**Picking from crystals of four elements by transverse speed of sound**

Which of these 9 crystals of four elements reaches a transverse speed of sound of 2.61 km/s within 0.07 km/s? Running them in turn with MACE-MPA-0 in MACE 0.3.16.

Mean atomic mass for all candidates, known beforehand:

| candidate | structure | mean atomic mass (u) |
|---|---|---|
| Al2Ga2SnO8 | C2/m | 34 |
| CaPbC2O6 | R-3 | 37 |
| SrTi2PbO6 | Amm2 | 49 |
| Ni4CuAgTe8 | F-43m | 102 |
| Si4Ge3Pb4C5 | Pm | 76 |
| Ni3PdSiGe3 | Pm | 66 |
| HfInCuO4 | Imma | 60 |
| SrCaCu2O4 | P4/mmm | 40 |
| CoNi2IrGe4 | Pm | 82 |

We pick using a trend seen before in crystals of four elements. Those with a higher mean atomic mass mostly have a lower transverse speed of sound. The trend is not assumed beyond crystals of four elements.

Al2Ga2SnO8 first. Result: 3.84 km/s. Too high. Next comes Si4Ge3Pb4C5, whose mean atomic mass is higher at 76 u. Its result is 1.86 km/s. From the last two results, a straight line points to a mean atomic mass of about 60 u. Ran HfInCuO4 (60 u): 2.71 km/s. Linear estimate: mean atomic mass near 62 u. Nearest remaining candidate is Ni3PdSiGe3, at 66 u. Got 2.63 km/s. This is the crystal we were looking for. The search ends.